At what biaxial strain in the (0001) plane does the in-plane stress of NaAuC2N2 (R-3) come to -0.269 GPa, within a tolerance of 0.030 GPa? This is settled by calculations at the PBEsol level in VASP 6.6.1. Calculations are, however, available only at -1, -0.5, +0.5 and +1 %, so the answer must be drawn from these settings alone.

The calculation at +1 % returns 0.294 GPa. -0.5 % is the setting taken next. The reasoning is straightforward: the value is at present too high, and more stretching needs more tensile stress. At -0.5 % the calculation gives -0.163 GPa. A straight line through the last two runs reaches the target at about -0.85 %. The nearest available setting is -1 %, which gives -0.336 GPa. The search ends without success. Settings -1 % and -0.5 % are adjacent and bracket the target of -0.269 GPa, yet both results fall outside the tolerance. Of these, -1 % comes closest, giving -0.336 GPa, and a straight line between the two results would meet the target at roughly -0.81 %.